Which of these 12 crystals that contain molybdenum reaches a density of states near the Fermi level of 0.55 states/eV per atom, within 0.01 states/eV per atom? We find out by running PBE in CP2K on one candidate after another. The structures used here had already been relaxed with LDA.

The mean atomic mass is already known for every candidate, as listed below.

| candidate | mean atomic mass (u) |
|---|---|
| Ni3Mo (Pmmn) | 68.0 |
| NbW2Mo3 (C2/m) | 124.7 |
| Sr2VMoO6 (P4/mmm) | 41.8 |
| NbMoN2 (P6_3/mmc) | 54.2 |
| TaWMoP3 (P3m1) | 92.3 |
| Mo2P2O (R-3m) | 54.0 |
| Sr2NbMoO6 (P4/mmm) | 46.0 |
| TaNbMoC3 (I4mm) | 67.6 |
| VMoN2 (P6_3/mmc) | 43.7 |
| WMoN2 (Pmm2) | 77.0 |
| Mo2N (I4_1/amd) | 68.6 |
| WMo2 (CdI2 type) | 125.2 |

Among crystals that contain molybdenum, a higher mean atomic mass mostly goes with a higher density of states near the Fermi level, according to earlier results. That helps us pick the next candidate. The first candidate is NbMoN2, and its density of states near the Fermi level comes out as 0.31 states/eV per atom. That is too low, so next we take a crystal with a higher mean atomic mass: TaWMoP3, whose mean atomic mass is 92.3 u. It gives 0.44 states/eV per atom. The last two results, joined by a straight line, suggest a mean atomic mass of about 124.5 u. Nearest among the rest is NbW2Mo3 with 124.7 u, and it comes out at 0.48 states/eV per atom. Below the target, so we choose WMo2, whose mean atomic mass of 125.2 u is higher, and obtain 0.55 states/eV per atom. Close enough to 0.55 states/eV per atom. This crystal is the one we were after.